## Selection from films that contain phosphorus by ionisation energy

Which of 10 films that contain phosphorus has an ionisation energy of 5.724 eV within 0.030 eV? To answer this, the ionisation energy was calculated candidate by candidate using r2SCAN in the unnamed plane-wave code.

Values of the band gap from earlier calculations are collected below for all candidates.

| candidate | crystal structure | film | band gap (eV) |
|---|---|---|---|
| CoP2(010) | P2_1/c | 11.1 Å | 0.228 |
| BeCdSn2P4(100) | I-4 | 8.5 Å | 1.073 |
| GaIn2P3(11-20) | P3m1 | 4.1 Å | 2.152 |
| Cd2PCl(11-20) | R3m | 10.8 Å | 1.177 |
| MgZn2P2(11-20) | P-3m1 | 7.8 Å | 1.391 |
| GaIn3P4(010) | Cm | 10.2 Å | 1.359 |
| AlGa3InP5(11-20) | R3m | 3.9 Å | 2.277 |
| GaIn4P5(11-20) | R3m | 8.2 Å | 1.653 |
| In5Sb2P3(100) | Imm2 | 6.5 Å | 0.778 |
| In3AsP2(11-20) | P3m1 | 8.3 Å | 1.456 |

Within films that contain phosphorus, earlier results link a larger band gap to a higher ionisation energy in most cases. The candidates were chosen on this basis.

For Cd2PCl(11-20), the first candidate, the calculated ionisation energy is 5.094 eV.

This is below the target, so a crystal with a larger band gap was chosen next: AlGa3InP5(11-20), whose band gap is 2.277 eV. It gives 5.915 eV.

A straight line through the last two points reaches the target at a band gap of about 2.021 eV. Among the candidates not yet calculated, GaIn2P3(11-20) (2.152 eV) is closest and yields 5.713 eV.

The result matches the target of 5.724 eV within the tolerance, so this is the crystal sought.